### Matching a target volume per atom within crystals of three elements

The aim is to find, among 15 crystals of three elements, a crystal whose volume per atom is within 0.7 Å³ of 9.9 Å³. Each candidate is calculated in turn with PBE in VASP 6.6.1. The known mean atomic mass of the candidates is as follows:

```
candidate  structure  mean atomic mass (u)
Cd2Bi2O7        C2/m                  68.6
HfTaMn4     P6_3/mmc                  96.5
TiNiSi4         Amm2                  36.5
NiRu3Si3        Pnma                  63.7
CuAg11Sn4       Amm2                 107.8
In4P3Cl3          Cm                  65.9
Zr3Ti2O10     I4/mmm                  35.3
Sm6Ni16P7      Fm-3m                  71.0
SrPbO3        I4/mcm                  68.6
TaNbMn4         Amm2                  82.3
RbCuTe        P4/nmm                  92.2
Co21Ni2B6      Fm-3m                  49.0
NdSmFe17         R3m                  65.5
Ga3InP4        P-43m                  56.0
Ga2BiAs        P-4m2                 105.8
```

Among crystals of three elements, a higher mean atomic mass has mostly gone with a larger volume per atom in earlier results. The choice is guided by this. The first candidate, In4P3Cl3, gives 27.0 Å³. Too high. The next candidate has a lower mean atomic mass: Zr3Ti2O10, at 35.3 u, gives 10.5 Å³. The search therefore ends here, with this crystal as the one sought.